# Finding the biaxial strain in the (0001) plane that gives Fe5Si3 (P6_3/mcm) the volume per atom we want

Our task is to find the biaxial strain in the (0001) plane at which Fe5Si3 (P6_3/mcm) has a volume per atom of 11.371 Å³, within 0.030 Å³. We shall do this by running PBE calculations in VASP. Each calculation has to use one of the settings listed here: -2, -1, 0, +1 and +2 %.

Our first calculation is at +1 %. The result is 11.529 Å³.

At the moment the value is too high. It helps to recall that stretching a crystal usually gives it more volume. Following this, we choose 0 %, and the result is 11.357 Å³.

The result is close enough to the target value of 11.371 Å³, so no further runs are needed.